Using Quantum ESPRESSO with AM05, we screen 10 crystals that contain arsenic one by one for a band gap of 1.28 eV within 0.05 eV. Geometries come from an earlier relaxation with PBEsol. Known values of mean atomic mass for all candidates are given below.

\begin{tabular}{lrr}
\hline
candidate & structure & mean atomic mass (u) \\
\hline
CaMg2As2 & P-3m1 & 47.71 \\
SbAsTe2Se & C2 & 106.17 \\
In2SbAs & P-4m2 & 106.58 \\
CsZn4Bi2As & P4/mmm & 110.91 \\
BaNi2As2 & I4/mmm & 80.91 \\
LiAsSe2 & Cm & 59.95 \\
NaAsTeSe & P3m1 & 76.12 \\
AlGaAsP & Pm & 50.65 \\
MgSiAs2 & I-42d & 50.56 \\
Al4AsP3 & P-4m2 & 34.47 \\
\hline
\end{tabular}

Among crystals that contain arsenic, a higher mean atomic mass has mostly gone with a smaller band gap in earlier results, and this guides the search.

First, CaMg2As2 is calculated: 1.16 eV.

Since the value lies below the target, we turn to Al4AsP3, whose mean atomic mass is lower at 34.47 u. It gives 1.29 eV.

The target is reached by Al4AsP3, at 1.29 eV.